Runs with PBEsol in VASP 6.6.1 are used to find the biaxial strain in the (0001) plane at which Al2GaInO6 (R3) has a band gap of 3.07 eV, to within 0.02 eV. Calculations are available only at the following settings: -1.5, -0.75, 0, +0.75 and +1.5 %.

A first calculation at 0 % gives 3.19 eV.
This is too high, and one run does not show which way to move, so a second run is made at +0.75 %. It gives 3.08 eV.
The result agrees with the target of 3.07 eV within the tolerance, so the search stops here.